We set out to find which of 9 crystals with the wurtzite structure has a band gap of 2.65 eV, within 0.10 eV, calculating the band gap with SCAN in VASP for one candidate at a time. All calculations start from structures that had previously been relaxed with r2SCAN.

We started from the known mean atomic mass of all candidates, given in the table below.

```
candidate  mean atomic mass (u)
ZnSe                      72.18
WP                       107.41
WN                        98.92
ZnS                       48.72
WAs                      129.38
SiC                       20.05
MgTe                      75.95
GaSb                      95.74
CdS                       72.23
```

Earlier results for crystals with the wurtzite structure show that those with a higher mean atomic mass mostly have a smaller band gap, and this was used to guide the choice of candidates.

We began with WN and obtained a band gap of 0.00 eV. This is too low, so we turned next to a crystal with a lower mean atomic mass, namely SiC, whose mean atomic mass is 20.05 u. It gave 2.65 eV. With this result the sought crystal had been found, and no further candidates were examined.